For IrRu3 (Imm2), the biaxial strain in the (100) plane is sought at which the in-plane stress equals −5.91 GPa, with a tolerance of 1.00 GPa. The values are obtained from calculations with PBEsol in Quantum ESPRESSO. Only the settings -1.6, -0.8, +0.8 and +1.6 % are accessible to calculation.

The starting point is +0.8 %, which gives 5.88 GPa.

It is known that more stretching needs more tensile stress. As the value at this stage is too high, the search proceeds to −0.8 %, which gives −6.25 GPa. With this result the target of −5.91 GPa is met within the tolerance, and the search is complete.